## A crystal with a set effective electron mass among crystals that contain indium

Which of 11 crystals that contain indium has an effective electron mass of 0.36 mₑ, within 0.02 mₑ? Effective electron mass is calculated one candidate at a time with LDA in Quantum ESPRESSO 7.5. Geometries come from an earlier relaxation with PBEsol. Each candidate already has a calculated minimum direct gap, listed below.

| candidate | structure | minimum direct gap (eV) |
|---|---|---|
| LiInC | P6_3/mmc | 0.4 |
| ScAl2InN4 | P3m1 | 1.7 |
| AlIn2N3 | R3 | 0.6 |
| ScInN2 | R-3m | 2.6 |
| GaInP2 | P-4m2 | 0.8 |
| YScInN3 | Imm2 | 1.4 |
| Y3Al2InN6 | P3m1 | 1.2 |
| YAlIn2N4 | P3m1 | 0.9 |
| YAl4InN6 | Cm | 2.3 |
| ScAlInN3 | P3m1 | 2.1 |
| InBN2 | I-42d | 2.0 |

The choice is guided by earlier results for crystals that contain indium: where the minimum direct gap is larger, the effective electron mass is mostly larger.

1. The first candidate, ScAl2InN4, gives 0.29 mₑ.
2. That is too low, so the next candidate has a larger minimum direct gap: InBN2, with 2.0 eV. It gives 0.35 mₑ.

This crystal meets the target of 0.36 mₑ within tolerance. Search ends.